# Locating a chosen ionisation energy among films with (11-20) faces

This search looks for an ionisation energy of 5.44 eV, within 0.09 eV, among 12 films with (11-20) faces. Each candidate is calculated in turn with PBEsol in VASP. Known values of the band gap, from earlier calculations, are listed for each candidate in the table.

```
candidate           crystal structure                    film  band gap (eV)
ZnCdO2(11-20)                       –  8 Å, Cd at the surface          0.747
InAlN2(11-20)                     R3m                   9.9 Å          0.909
ZnAlPS(11-20)                     R3m                   5.7 Å          1.152
Zn4CdTe5(11-20)                   R3m                   4.3 Å          2.268
Si3Sn(11-20)                     P3m1         8.0 Å, H-capped          1.455
LaZnAgAs2(11-20)                 P3m1                   6.4 Å          0.445
Mg2Zn2SeS3(11-20)                P3m1                   3.9 Å          2.900
MgHg2Te2S(11-20)                 P3m1                   8.9 Å          1.055
Mg2Zn3Se2S3(11-20)                R3m                   3.9 Å          2.915
BaAg2S2(11-20)                  P-3m1                   4.3 Å          1.304
SrCaAl4Si4(11-20)                   –  8 Å, Ca at the surface          0.451
TiO2(11-20)                    P6_222                   6.7 Å          2.740
```

The choice of candidates follows a trend in earlier results for films with (11-20) faces. There, a larger band gap mostly comes with a higher ionisation energy.

We start with BaAg2S2(11-20), which gives 3.91 eV. Since the value is below the target, we try TiO2(11-20), with a larger band gap of 2.740 eV. This gives 6.89 eV. By a linear estimate, the target corresponds to a band gap of about 2.041 eV. Zn4CdTe5(11-20), at 2.268 eV, is the nearest remaining choice. It yields 5.38 eV. It matches 5.44 eV within the tolerance. The search ends after three runs.